At which pressure does NbSnO4 (Cmmm) reach a lattice parameter c of 3.083 Å, within 0.002 Å? We settle this with PBEsol calculations done in VASP. Only the settings 0, 3, 6 and 9 GPa are available for runs.

Our first calculation was done at 6 GPa. It gives 3.070 Å. Our current value was too low. Physics helps here: pressure usually shortens the lattice parameters. That fixes the side of the next setting, 0 GPa, and the run there gave 3.100 Å. The last two runs define a straight line that crosses the target at about 3.4 GPa. At 3 GPa, the closest setting we can use, the result is 3.084 Å. That meets the target of 3.083 Å within the tolerance, which ends the search after three runs.